Runs with PBEsol in VASP were made to find the strain along [111] under uniaxial stress at which BaVO3 (cubic perovskite) had a uniaxial stress of 5.053 GPa, within 1.000 GPa. Calculations could be carried out only at -3, -1.5, +1.5 and +3 %.

At −1.5 %, the first run gave −5.085 GPa.

The current value was too low, and more stretching needs more tensile stress. Accordingly, +1.5 % was chosen as the next setting. Its run gave 4.784 GPa. With the result within the tolerance around the target of 5.053 GPa, the search was complete after two runs.